Which of 9 films with (010) faces that contain tin has a work function of 4.19 eV, to within 0.07 eV? The work function is calculated with PBE in Quantum ESPRESSO 7.5, one candidate at a time. Values of mean nearest-neighbour distance for the candidates come from earlier calculations and are given below.

```
candidate         crystal structure                    film  mean nearest-neighbour distance (Å)
Sn3Te2(010)                  P2_1/m                   8.1 Å                                2.912
In4Sn(010)                     C2/m                   5.3 Å                                3.100
Ba2Sn(010)                     Pnma                   8.5 Å                                3.421
Sn2SO3(010)                       –  12 Å, S at the surface                                2.107
InAgSn(010)                      Cm                   8.5 Å                                2.891
AuPdSn8(010)                   C222                  17.6 Å                                2.826
GeSn(010)                      Fmmm                   8.2 Å                                2.724
Ti3Sn3S2O10(010)                  –  10 Å, S at the surface                                2.053
Sn2Pb3S5(010)                  C2/m                   6.3 Å                                2.691
```

In earlier results for films with (010) faces that contain tin, the work function was mostly smaller where the mean nearest-neighbour distance was larger. This rule, limited to films with (010) faces that contain tin, informs the selection.

First candidate: InAgSn(010). It gives 3.91 eV. The result falls short. Choosing a smaller mean nearest-neighbour distance leads to GeSn(010) (2.724 Å), which gives 4.21 eV. The crystal matches the target of 4.19 eV, so no further crystals need checking.